**Search over pressure for a target basal-plane Drude plasma energy in MoC (WC type)**

Using r2SCAN in the unnamed code, we searched for the pressure that brings the basal-plane Drude plasma energy of MoC (WC type) to 4.56 eV, with a tolerance of 0.01 eV. Only the settings 0, 5, 10, 15 and 20 GPa were available for runs, and no values between them have been computed.

We began at 0 GPa and obtained 4.33 eV. After the first run, made at an extreme of the range, came out too low, the direction of the search was fixed, and the following run at 5 GPa produced 4.40 eV. Following a straight line through the previous two results, we expected to meet the target at about 16.4 GPa. The closest available setting, 15 GPa, gave 4.52 eV. A linear estimate from the latest two points places the target at roughly 18.3 GPa, and the run at the nearest setting, 20 GPa, returned 4.58 eV. The settings 15 GPa and 20 GPa are neighbours, and the target of 4.56 eV lies between their results, yet both miss it by more than the tolerance allows. The closest result came from 20 GPa, at 4.58 eV, and a linear interpolation suggests the target would be reached at about 18.3 GPa.